# Crystals of space group I4/mmm screened for a given density

Among 13 crystals of space group I4/mmm, we looked for a crystal with a density of 6.218 g/cm³, within 0.200 g/cm³. Each candidate was calculated separately with optB88-vdW in CP2K. The mean atomic mass of each candidate was already known and is listed below.

```
candidate  mean atomic mass (u)
ZrGa3                     75.10
YC2                       37.64
Ba2ZrO4                   61.41
Zr2Pd                     96.29
Ba2TiO4                   55.22
Ba2HfO4                   73.88
TaAu2                    191.63
TaGa3                     97.53
SrCd2Ge2                  91.54
ZrAl3                     43.04
AlTc2                     73.66
BaO2                      56.44
Ba2SnO4                   65.34
```

The choice of the next candidate followed earlier results for crystals of space group I4/mmm, in which a higher mean atomic mass was mostly accompanied by a higher density.

The first candidate was TaGa3, whose density came out at 9.947 g/cm³. Because the last result was too high, BaO2, with a lower mean atomic mass of 56.44 u, was calculated next and gave 5.524 g/cm³. A linear estimate based on the last two results gave a mean atomic mass of about 62.89 u. Ba2ZrO4, with 61.41 u, came nearest of the candidates left and gave 5.856 g/cm³. The value fell short of the target, so the search turned to a crystal with a higher mean atomic mass, Ba2SnO4 at 65.34 u. The result was 6.292 g/cm³. This was the crystal in question, found after four runs.